Searching crystals of three elements for a target maximum zone-centre phonon frequency without LO shift

We look for a maximum zone-centre phonon frequency without LO shift of 185 cm⁻¹, within 6 cm⁻¹, among 12 crystals of three elements. Each candidate is calculated in turn with PET-OMat-S+D3(BJ) in UPET 0.3.1.

Here are the mean nearest-neighbour distances of all candidates, taken from earlier calculations.

| candidate | structure | mean nearest-neighbour distance (Å) |
|---|---|---|
| YNiBi | half-Heusler | 2.77 |
| Pt2SnS6 | P-3m1 | 2.45 |
| MnCdS2 | Cm | 2.43 |
| Sr3SbCl3 | Pm-3m | 3.12 |
| Zn2TeSe | I-42d | 2.51 |
| CdHg3Cl8 | P-42m | 2.53 |
| Cd2AsCl | R3m | 2.62 |
| Mo4Te3Se5 | P3m1 | 2.58 |
| HgPbSe2 | P3m1 | 2.72 |
| In3BiS6 | P2_1/m | 2.56 |
| LuNiP | half-Heusler | 2.50 |
| In4SbP3 | P-43m | 2.60 |

In previous results for crystals of three elements, the maximum zone-centre phonon frequency without LO shift is mostly lower when the mean nearest-neighbour distance is larger. That trend guides which candidate to try. The first candidate is Cd2AsCl, with a maximum zone-centre phonon frequency without LO shift of 214 cm⁻¹. The result is too high. We move to a crystal with a larger mean nearest-neighbour distance, YNiBi (2.77 Å), which gives 188 cm⁻¹. That matches the target 185 cm⁻¹ within the tolerance, and the search ends after two runs.